The question addressed is at which thickness of a film with (001) faces the work function of ScP (rock salt) comes to 4.398 eV, within 0.007 eV. It is answered with PBE calculations in Quantum ESPRESSO. Runs are possible only at the following settings: 8, 10.6, 13.3 and 15.9 Å.

The search is started at 15.9 Å, where 4.419 eV is obtained. 13.3 Å was chosen next and gave 4.401 eV. It was selected because the first run, made at an extreme setting, gave a value that was too high, which leaves only the settings on one side. This lies within the tolerance of the target, and the search is stopped here.